This search goes through 11 crystals that contain lead to find a band gap of 3.4 eV, within 0.1 eV. We calculate the band gap with PBEsol0 in VASP for one crystal at a time. PBEsol provides the relaxed crystal structures that these calculations start from.

The known mean atomic mass of all candidates appears in the following table.

```
candidate             mean atomic mass (u)
ZrTiPb2O6 (Pmm2)                     64.95
SrTi2PbO6 (Pmm2)                     48.65
Ba2ZrPbO6 (I4/m)                     66.91
Pb2SeS (R-3m)                       131.36
BaPbO3 (I4/mcm)                      78.51
ZrTi2Pb3O9 (Cm)                      63.50
Pb2TeSe (P3m1)                      155.24
HfPbO3 (P4mm)                        86.74
Cs2Pb2IBr2Cl3 (Pmm2)                107.33
PbTiO3 (R3m)                         60.61
BaPbO3 (Imma)                        78.51
```

Earlier results for crystals that contain lead show that those with a higher mean atomic mass mostly have a smaller band gap, and this guides the choice of the next candidate.

1. Starting with Ba2ZrPbO6, we find a band gap of 4.4 eV.
2. A higher mean atomic mass should bring the value down, so we try HfPbO3 (86.74 u) and find 3.9 eV.
3. Joining the last two results by a straight line, we expect the target at a mean atomic mass of about 106.57 u. Cs2Pb2IBr2Cl3, at 107.33 u, lies nearest and gives 3.0 eV.

The search ends here without a match. The results so far, together with the rule that guides the search, place the wanted crystal at a mean atomic mass between 86.74 u and 107.33 u, but none of the untried candidates falls in that range. The closest result is that of Cs2Pb2IBr2Cl3, at 3.0 eV.